The question considered here is the pressure at which Si (P6_3/mmc) attains a volume per atom of 19.63 Å³, with a tolerance of 0.08 Å³. Calculations with PET-MAD-S 1.6, carried out in UPET, are used to answer it. Calculations are available only at 0, 2, 4 and 8 GPa.

The search begins at 8 GPa, where the result is 18.72 Å³. The value obtained so far is too low. Since pressure lowers the volume per atom, the next setting is 4 GPa, which gives 19.39 Å³.

A linear estimate from the last two runs places the target at about 2.6 GPa. The run is made at 2 GPa, the nearest available setting, and gives 19.77 Å³. The target of 19.63 Å³ lies between the results for 2 GPa and 4 GPa, which are neighbouring settings, but neither result is within the tolerance. The closer of the two is 2 GPa, with 19.77 Å³. Linear interpolation between the two results reaches the target at about 2.7 GPa.